The aim is to find the share of Te replaced by Se at which BeCu2GeTe4 (I-4) has a density of 5.94 g/cm³, within 0.02 g/cm³. Each run is an r2SCAN+D3(BJ) calculation in the unnamed plane-wave code. Runs are possible at 0, 25, 50, 75 and 100 % only.

Starting at 25 % gives 5.86 g/cm³.

The value is too low, and a single point gives no direction. A second run at 50 % gives 5.75 g/cm³.

The last two results, joined by a straight line, reach the target at about 7 %. At 0 %, the nearest available setting, the result is 5.94 g/cm³.

That meets the target of 5.94 g/cm³. Search complete.